Finding the pressure that gives HfO2 (P4_2/nmc) a chosen minimum optical phonon frequency

We want the pressure at which HfO2 (P4_2/nmc) has a minimum optical phonon frequency of 98.9 cm⁻¹, within 2.0 cm⁻¹. To find it, runs are made with PET-OMat-S+D3(BJ) in UPET. The choice of settings is limited to 0, 3, 6, 9 and 12 GPa, and no further values can be calculated.

At 0 GPa, the starting point, the result is 77.9 cm⁻¹. With the first run already at an end of the range and its value too low, there was just one direction left to go. Moving that way to 6 GPa gave 111.5 cm⁻¹. The last two points, joined by a straight line, reach the target at about 3.8 GPa. The closest available setting, 3 GPa, gives 98.3 cm⁻¹. The result falls within the tolerance, so no further runs are needed. In all, three runs were made.